At which biaxial strain in the (0001) plane does the effective hole mass of GaIn3Te2S2 (P3m1) reach 0.308 mₑ, within 0.004 mₑ? Calculations with r2SCAN+D3(BJ) in GPAW 26.7.0 answer this. Only the values -0.75, 0, +0.75 and +1.5 % can be sampled in the calculations.

At 0 %, the first run gives 0.341 mₑ. The result is above the target. A single run cannot show the direction, so the next run is at +1.5 %. It gives 0.298 mₑ. The target lies between the results at 0 % and +1.5 %. The next run is at +0.75 %, between the two. It gives 0.309 mₑ. This meets the target of 0.308 mₑ within the tolerance. The search ends. Between the runs, an interpolation puts the exact value of 0.308 mₑ at about +0.818 %.